Target: a mean nearest-neighbour distance of 2.67 Å for Mg2Hg2Te3Se (Pmm2), to within 0.01 Å, by varying the share of Hg replaced by Zn. Calculations were done with MACE-MPA-0 in MACE 0.3.16. The settings open to us are limited to 0, 25, 50, 75 and 100 %.

The first run, at 75 %, gives 2.65 Å. This falls short of the target. To find the direction, a second run at 25 % was needed, and it gives 2.71 Å. Drawing a straight line through the last two results suggests about 58 %. The nearest setting we can use is 50 %, giving 2.67 Å. That falls within the tolerance, which ends the search after three runs.